This record addresses the following question: at which strain along [1-100] under uniaxial stress does the volume per atom of LiTaO3 (R3c) reach 10.56 Å³, within 0.01 Å³? The answer is determined by calculations with PET-OMAD-S in UPET. The search is restricted to the computed settings, namely -1, 0, +1 and +2 %.

Starting at 0 %, the value obtained is 10.49 Å³. As stretching a crystal usually gives it more volume, and the value obtained so far was too low, the search continued with +2 %. The result was 10.62 Å³. A straight line through the last two runs reaches the target at about +1.1 %. The nearest available setting is +1 %, which gives 10.56 Å³. The result is close enough to 10.56 Å³, so no further runs are needed. The search took three runs.